# Looking for the pressure that gives TiCu (P4/nmm) the wanted Fermi velocity

We want the Fermi velocity of TiCu (P4/nmm) at 3.83 ×10⁵ m/s, within 0.01 ×10⁵ m/s, and need the pressure that gets us there. Method: PBEsol, program: Quantum ESPRESSO. The available settings are limited to 0, 3, 6 and 12 GPa, and the answer must be sought among these.

At 6 GPa the first run comes out at 3.92 ×10⁵ m/s. Too high so far. To see which direction helps, a second run at 12 GPa: 4.04 ×10⁵ m/s. The last step went the wrong way, so next is 0 GPa, on the other side. It gives 3.79 ×10⁵ m/s. Going by a linear estimate, about 1.9 GPa. The nearest setting is 3 GPa, giving 3.86 ×10⁵ m/s. So the available settings skip over the target: 0 GPa and 3 GPa are adjacent, their results straddle 3.83 ×10⁵ m/s, and both are outside the tolerance. Closest is 3 GPa at 3.86 ×10⁵ m/s. Linear interpolation between them suggests about 1.7 GPa.